A wanted density among crystals of space group I-4m2 that contain oxygen

Question: which of 11 crystals of space group I-4m2 that contain oxygen reaches a density of 5.2 g/cm³, within 0.1 g/cm³? Candidates are taken one by one and calculated with PBE in VASP. For every candidate the mean atomic mass is known in advance. It is given in the table below.

| candidate | mean atomic mass (u) |
|---|---|
| ZrSi2GeO8 | 29.00 |
| Zr2HfSiO8 | 43.08 |
| TiIrO4 | 50.68 |
| Na2LaLuO4 | 52.98 |
| LuYV2O8 | 41.15 |
| YTaSiGeO8 | 41.55 |
| HfGeO4 | 52.52 |
| La3Ti2N3O4 | 51.54 |
| MgZn4O5 | 36.58 |
| Li2InFeO4 | 31.07 |
| CoO | 37.47 |

Earlier results for crystals of space group I-4m2 that contain oxygen show that those with a higher mean atomic mass mostly have a higher density. This guides the choice of the next candidate.

For Li2InFeO4, the first candidate, the result is 5.0 g/cm³. That is below the target, so the next candidate has a higher mean atomic mass: MgZn4O5, at 36.58 u. It gives 4.9 g/cm³. MgZn4O5 does not follow the rule of thumb: its result is further from the target. Other factors besides mean atomic mass play a part, so we go on. Since the value lies below the target, we take LuYV2O8, whose mean atomic mass is higher at 41.15 u. Its result is 5.2 g/cm³. Since this lies within the tolerance, the search ends with this crystal.